### Which of the films that contain gallium has the wanted band gap?

Our aim was to find a candidate among 8 films that contain gallium with a band gap within 0.06 eV of 0.54 eV. The calculations were done one crystal at a time in VASP with PBEsol. Here are the mean nearest-neighbour distances of all the candidates, as found in earlier calculations.

```
candidate,crystal structure,film,mean nearest-neighbour distance (Å)
AlGa3InAs5(010),Imm2,4.1 Å,2.421
GaBN2(11-20),P3m1,5.7 Å,1.554
AlGa4Sb2As3(11-20),R3m,4.1 Å,2.467
Ga2SbAs(11-20),R3m,6.3 Å,2.499
Al2GaP3(100),I-4m2,3.9 Å,2.289
GaIn2AsP2(010),Imm2,18.4 Å,2.437
Al2Ga3Sb5(11-20),R3m,8.7 Å,2.647
SrLaGaO4(100),I4mm,9.6 Å,2.094
```

Previous results for films that contain gallium suggest that the mean nearest-neighbour distance and the band gap tend to move in opposite directions: a larger mean nearest-neighbour distance mostly means a smaller band gap. We let this guide our choice.

First we calculated AlGa3InAs5(010): 1.31 eV. This is higher than we want, so we went to Al2Ga3Sb5(11-20), whose mean nearest-neighbour distance of 2.647 Å is larger. We get 0.57 eV. So this is the crystal we were looking for.